### Target band gap for GeSn3O8 (C2/m): a scan over biaxial strain in the (001) plane

The aim is to find the biaxial strain in the (001) plane at which the band gap of GeSn3O8 (C2/m) reaches 2.43 eV, within 0.02 eV. Calculations with HSE06@PBE in GPAW 26.7.0 answer this. The atomic positions and cell shapes were taken from a prior PBEsol relaxation. Runs were possible only at the settings 0, +1, +2 and +3 %.

We begin at 0 %. The result is 2.70 eV. Since the first setting lies at one end of the range, a result that is too high leaves only one side open. The search moves to +2 %. This run gives 2.43 eV. The result falls within the tolerance. In total, the search took two runs.